I want the biaxial strain in the (0001) plane at which the in-plane stress of Mg3Zn2CdO6 (P3m1) reaches -1.7 GPa, within 0.3 GPa. I calculate it with SevenNet-l3i5 in SevenNet. My choice is limited to -2, -1, +1 and +2 %.

I start at +1 %. It gives 1.6 GPa.

Current result: too high. Because more stretching needs more tensile stress, the next setting is -1 %. It gives -1.7 GPa. This is close enough to -1.7 GPa. The search ends after two runs.